# Search over share of Al replaced by In for a set volume per atom in AlN (zinc blende)

The aim is to find the share of Al replaced by In at which the volume per atom of AlN (zinc blende) reaches 12.8 Å³, to within 0.3 Å³. Calculations with r2SCAN+D4 in the unnamed code are used for this. No settings other than 0, 25, 50, 75 and 100 % are available for calculation.

A first run at 75 % yields 14.0 Å³. Too high, but a single run cannot show which way to go. A second run at 50 % gives 12.7 Å³. That meets the target of 12.8 Å³ within the tolerance, and the search stops after two runs. An exact value of 12.8 Å³ would lie at roughly 51.9 %, interpolated between runs.